**Which of the point defects in crystals that contain oxygen has the wanted change in volume per atom**

Which of 9 point defects in crystals that contain oxygen has a change in volume per atom of 2.64 %, within 0.20 %? The change in volume per atom is calculated with r2SCAN+D3(BJ) in the unnamed code, one candidate at a time. The table lists the distance to the site's neighbours of each candidate, taken from earlier calculations.

```
candidate,crystal structure,defect,mean distance to neighbours (Å)
ZrSO,P4/nmm,"Sc-doped, cell of 24 atoms",2.161
KNbO3,Amm2,"Ge-doped, cell of 40 atoms",1.947
LuYO2F2,R3m,"Se-doped, cell of 24 atoms",3.052
Mg3Nb6O11,P-3m1,"Ta-doped, cell of 40 atoms",2.108
YGaO3,P6_3cm,"Al-doped, cell of 30 atoms",1.897
In2CdO4,spinel,"Ga-doped, cell of 56 atoms",2.026
SrMoO4,I4_1/a,"K-doped, cell of 48 atoms",2.682
CsOs2O6,Fd-3m,"H-doped, cell of 36 atoms",1.870
Ta2O5,Pmmn,5% Ge,2.421
```

In earlier results for point defects in crystals that contain oxygen, distance to the site's neighbours and change in volume per atom mostly rise together. A candidate with a larger distance to the site's neighbours is therefore expected to have a larger change in volume per atom.

1. First: H-doped CsOs2O6. Result: -0.45 %.
2. The last result is too low. A larger distance to the site's neighbours points to Ga-doped In2CdO4 (2.026 Å), which gives -1.23 %.
3. The result for Ga-doped In2CdO4 moved away from the target, against the rule of thumb. So the distance to the site's neighbours is not all that counts. The search continues. Since the value is too low, Sc-doped ZrSO is tried next for its larger distance to the site's neighbours of 2.161 Å. It gives -0.07 %.
4. A linear estimate from the last two results gives a distance to the site's neighbours of about 2.476 Å. The closest remaining candidate is Ta2O5 with 5% Ge, with 2.421 Å. It gives 2.65 %.

That matches 2.64 % within the tolerance. The search stops after four runs.